Goal: a shear modulus of 138 GPa, within 4 GPa, among 14 crystals of space group P6/mmm that contain silicon. One candidate per run, calculated with PET-OMat-S in UPET 0.3.1.

The table lists the volume per atom for each candidate, taken from earlier calculations.

| candidate | volume per atom (Å³) |
|---|---|
| LiRu3Si2 | 15.744 |
| LaFe3Si2 | 14.808 |
| GdNi2Si3 | 14.324 |
| HfFe6Si6 | 12.271 |
| NaRu3Si2 | 16.176 |
| LaPd2Si3 | 17.535 |
| LaOs3Si2 | 17.088 |
| Ni6MoSi6 | 11.872 |
| TiFe6Si6 | 12.045 |
| ZrCo6Si6 | 12.056 |
| SmNi2Si3 | 14.510 |
| Co6MoSi6 | 11.678 |
| ZrFe6Si6 | 12.342 |
| YSi2 | 19.138 |

For crystals of space group P6/mmm that contain silicon, the shear modulus is mostly lower where the volume per atom is larger, according to earlier results. The next candidate is chosen on this basis. First, YSi2 is calculated. Its shear modulus is 12 GPa. The result lies below the target, so the search moves to a smaller volume per atom. Co6MoSi6, at 11.678 Å³, gives 136 GPa. The search stops here, since this crystal matches 138 GPa.